Which of the crystals of space group Cm has the required band gap

Which of 8 crystals of space group Cm has a band gap of 1.42 eV, within 0.10 eV? We calculated the band gap for one candidate at a time with G0W0@PBE in VASP 6.6.1. All structures were relaxed with LDA before these calculations. Known values of the mean atomic mass for the candidates are as follows.

| candidate | mean atomic mass (u) |
|---|---|
| AlIn3As4 | 83.9 |
| GaIn2P3 | 65.4 |
| In3BN4 | 51.4 |
| Ge2TeS | 76.2 |
| Cs2Ge2Br3Cl3 | 75.7 |
| Be2TeSe | 56.1 |
| AlGa2InAs4 | 72.6 |
| ScGa2PO7 | 29.8 |

Among earlier results for crystals of space group Cm, those with a higher mean atomic mass mostly have a smaller band gap, which guides the choice here.

The first candidate is AlIn3As4, with a band gap of 0.99 eV. The result is below the target, so we moved to Ge2TeS, whose mean atomic mass is lower at 76.2 u. It gives 0.49 eV. The result for Ge2TeS moved away from the target, against the rule of thumb, so the mean atomic mass is not all that counts. The search continues. Since the value falls short, we chose GaIn2P3, with a lower mean atomic mass of 65.4 u, and obtained 1.53 eV. A linear estimate from the last two points suggests a mean atomic mass near 66.5 u. The closest remaining candidate is AlGa2InAs4, at 72.6 u, giving 1.46 eV. So this is the one, and the search is complete after four runs.